One of 10 films that contain titanium is to be identified whose density of states near the Fermi level comes to 1.5 states/eV per atom, within 0.1 states/eV per atom. The candidates are calculated in turn with r2SCAN in the unnamed code.

Values of the mean nearest-neighbour distance are available for every candidate from prior calculations. They are given in the table.

```
candidate        crystal structure                    film  mean nearest-neighbour distance (Å)
Ti2CS(11-20)              P6_3/mmc                   7.9 Å                                 2.16
TiSe(11-20)              NiAs type                   6.7 Å                                 2.48
TiNbB2(010)                   Amm2                   4.9 Å                                 2.04
Ti4Al5Ag(110)               P4/mmm                   8.0 Å                                 2.76
Ti2Mo5(001)                   C2/m                  13.9 Å                                 2.62
Ti4GaAg(10-10)                   –  8 Å, Ag at the surface                                 2.58
TiVSi2Ge2(110)                F222                   6.2 Å                                 2.43
Ti3Sn(10-11)              P6_3/mmc                   3.4 Å                                 2.65
TiTaNbC3(11-20)               P3m1                   7.7 Å                                 2.12
Ti5Nb(010)                      Cm                   4.3 Å                                 2.67
```

The selection relies on a trend found earlier for films that contain titanium: a larger mean nearest-neighbour distance mostly accompanies a higher density of states near the Fermi level.

The first candidate is Ti4GaAg(10-10), whose density of states near the Fermi level comes out as 1.3 states/eV per atom. The value lies below the target. Choosing a larger mean nearest-neighbour distance, the next candidate is Ti5Nb(010) at 2.67 Å, giving 1.5 states/eV per atom. This crystal is therefore the one sought, and the search ends.